For Ni2Pt3Si3Ge2 (Cmmm), the aim is a lattice parameter c of 2.641 Å, within 0.002 Å, and the quantity to be varied is the pressure. The calculations were carried out at the LDA level in SIESTA. Calculations are, however, available only at 0, 4, 8 and 16 GPa, so the answer must be drawn from these settings alone.

The first run, at 0 GPa, gives 2.683 Å. 4 GPa is the setting taken next. The reasoning is straightforward: the value is at present too high, and pressure usually shortens the lattice parameters. At 4 GPa the calculation gives 2.669 Å. The last step went in the right direction but not far enough, so the next run is at 8 GPa, further on. It gives 2.657 Å. Taking the last two results to lie on a straight line gives an estimate of about 13.3 GPa, and the run is made at the nearest available setting, 16 GPa. It gives 2.642 Å. With the target met to within the tolerance, nothing further is required.